In this example we search for a value of the biaxial strain in the (0001) plane. At that value, the mean nearest-neighbour distance of WMoSe2S2 (P3m1) should be 2.4645 Å, give or take 0.0010 Å. We use r2SCAN+rVV10 in the unnamed plane-wave code for every run. Keep in mind that only a few settings are available. They are -2, -1, 0, +1 and +2 %.

We begin at 0 %. The first run gives 2.4491 Å. The current value is too low. Here the physics helps, since stretching a crystal usually moves its atoms apart. The next setting is therefore +2 %. It gives 2.4640 Å. This result is within the tolerance. No more runs are needed.